The task: among 12 crystals that contain chromium, find a crystal with a mean nearest-neighbour distance of 2.06 Å, within 0.02 Å. Quantum ESPRESSO with PBEsol calculates one candidate after another.

Each candidate comes with a known mean atomic mass, as listed below:

```
candidate  structure  mean atomic mass (u)
La2CrNiO6        R-3                  48.5
CrCuS2           R3m                  44.9
CrInF4         P-43m                  40.5
Cr6HgGe         Pm-3                  73.1
CrSbAsO6        P312                  38.3
Sr2CrAgO4     P4/mmm                  49.9
CrMo2N3          R32                  47.7
CrN         P6_3/mmc                  33.0
K3NaCr2O8      P-3m1                  26.6
TaCr3Si4          R3                  56.2
BaCr2As2      I4/mmm                  78.2
CrMoN2         P-3m1                  44.0
```

Earlier results for crystals that contain chromium show that those with a higher mean atomic mass mostly have a larger mean nearest-neighbour distance, and this guides the choice of the next candidate.

1. For CrInF4, the first candidate, the calculated mean nearest-neighbour distance is 1.94 Å.
2. A higher mean atomic mass should raise the value, so we try Sr2CrAgO4 (49.9 u) and find 2.19 Å.
3. Joining the last two results by a straight line, we expect the target at a mean atomic mass of about 45.0 u. CrCuS2, at 44.9 u, lies nearest and gives 2.26 Å.
4. With CrCuS2, the result departs from the target despite the rule of thumb, so the mean atomic mass alone does not settle it. Since the value is too high, we choose CrMoN2, with a lower mean atomic mass of 44.0 u. The calculation gives 2.05 Å.

So the search ends here, with the crystal it looks for.